## Finding the share of Cd replaced by Hg at which CdTe (zinc blende) reaches a target lattice parameter a

To find the share of Cd replaced by Hg that gives CdTe (zinc blende) a lattice parameter a of 6.5121 Å (within 0.0010 Å), I ran a series of PBEsol calculations in VASP 6.6.1. The set of settings is fixed at 0, 25, 50, 75 and 100 %, and runs outside that set are not possible.

The first calculation is at 100 % and yields 6.5175 Å.

The first run used a setting at one end of the range, and its value came out too high. That leaves only the settings on one side, so the next run uses 75 %. It gives 6.5122 Å. That falls within the tolerance around the target, which ends the search.